Here we have 13 films with (100) faces, and we look for one with an ionisation energy of 5.52 eV, within 0.10 eV. The ionisation energy is calculated for one candidate at a time with PBEsol in GPAW 26.7.0. Here is the band gap for each candidate, as found in earlier calculations:

```
candidate        crystal structure                     film  band gap (eV)
AlFeF5(100)                   Immm                    3.6 Å            0.4
Y3P3Se2O10(100)                  –  10 Å, Se at the surface            1.8
Zn5Te4Se(100)                  I-4                   14.2 Å            1.2
Mg3ZnCd2O6(100)                  –  13 Å, Cd at the surface            0.5
HfSiO4(100)                P-42_1m                    4.5 Å            4.8
Al3BiAs2(100)                I-4m2                    4.2 Å            1.0
GeSn2C(100)                 Pmn2_1                    7.8 Å            0.3
Si3GeSn2(100)                I-4m2          4.1 Å, H-capped            1.4
HfSnO4(100)                   Cmmm                    6.8 Å            1.8
BaAl2Te4(100)                 I422                    4.2 Å            2.0
BaBiBrO2(100)                 I4mm                    4.1 Å            2.7
SnPb2S3(100)                  Immm                    8.3 Å            1.0
ZnCl2(100)                  Pna2_1                    6.4 Å            4.4
```

For films with (100) faces, a larger band gap mostly goes with a higher ionisation energy, as earlier results show. That helps us decide which candidate to try.

We begin with AlFeF5(100), and the result is 5.15 eV.

That is too low, so next we try a crystal with a larger band gap: Al3BiAs2(100), whose band gap is 1.0 eV. It gives 4.67 eV.

Al3BiAs2(100) moved us away from the target, which the rule of thumb did not predict. This shows that the band gap is only part of the story. We continue the search. To bring the value up, we go to a crystal with a larger band gap: BaAl2Te4(100), at 2.0 eV. This gives 5.27 eV.

Following a straight line through the two latest results, we want a band gap near 2.4 eV. BaBiBrO2(100), with 2.7 eV, is the closest one left. It gives 5.57 eV.

This crystal matches the target of 5.52 eV, so we are done after four runs.